The aim was to find, among 16 films that contain vanadium, a crystal whose net spin moment per atom equals 0.331 μB to within 0.010 μB. Each candidate was calculated in turn using r2SCAN in the unnamed code.

Earlier calculations provide the density of states near the Fermi level of each candidate. These are collected in the following table.

| candidate | crystal structure | film | DOS within 0.2 eV of the Fermi level (states/eV per atom) |
|---|---|---|---|
| Ta2NbV2Si2Ge2(001) | – | 13 Å, V at the surface | 0.74 |
| VPt3(111) | Cu3Au type | 6.8 Å | 1.07 |
| HfVO4(010) | Cmmm | 9.9 Å | 0.21 |
| TiVGe4(110) | F222 | 8.5 Å | 0.43 |
| V4SeO7(110) | – | 13 Å, Se at the surface | 0.34 |
| Ti2VSi2Ge(010) | – | 9 Å, V at the surface | 0.59 |
| NbVC2(11-20) | P-6m2 | 5.9 Å | 0.47 |
| CaVO3(100) | – | 8 Å, O at the surface | 0.18 |
| Zr3VW2C6(11-20) | – | 9 Å, V at the surface | 0.26 |
| Zr2Ti3V10C10(11-20) | – | 7 Å, Zr at the surface | 0.43 |
| Ta5V3Pd(100) | – | 10 Å, V at the surface | 1.10 |
| VO2(100) | Pnma | 9.3 Å | 0.30 |
| VNi4Si2Ge(100) | – | 9 Å, V at the surface | 0.44 |
| Ti3V10Mo2C10(11-20) | – | 7 Å, Mo at the surface | 0.53 |
| Zr2TiVSi4(100) | – | 8 Å, V at the surface | 0.49 |
| Sr2VO4(001) | I4/mmm | 6.3 Å | 0.37 |

Earlier data for films that contain vanadium suggest that the density of states near the Fermi level and the net spin moment per atom vary together: where the density of states near the Fermi level is higher, the net spin moment per atom is mostly larger as well. The choice of candidates followed this pattern.

V4SeO7(110) was calculated first, with a net spin moment per atom of 0.379 μB. The result lies above the target. The next candidate, VO2(100), has a lower density of states near the Fermi level (0.30 states/eV per atom) and gave 0.333 μB. The search therefore converged on VO2(100), which gave 0.333 μB, after two runs.